## Solution sheet: pressure and the density of CsLuC2O6 (C2/c)

At which pressure does the density of CsLuC2O6 (C2/c) reach 5.917 g/cm³, within 0.090 g/cm³? Calculations with PBEsol in VASP 6.6.1 answer this. The choice of setting is limited to 0, 5, 10 and 20 GPa.

We begin at 0 GPa and get 4.713 g/cm³.

The value so far is too low. We know that pressure raises the density. So the next setting is 5 GPa. It gives 5.586 g/cm³.

This moved toward the target, but not far enough. The next run is at 20 GPa. It gives 6.427 g/cm³.

A straight line through the last two runs reaches the target at about 10.9 GPa. The nearest available setting is 10 GPa. It gives 5.899 g/cm³.

This meets the target 5.917 g/cm³. No further runs are needed.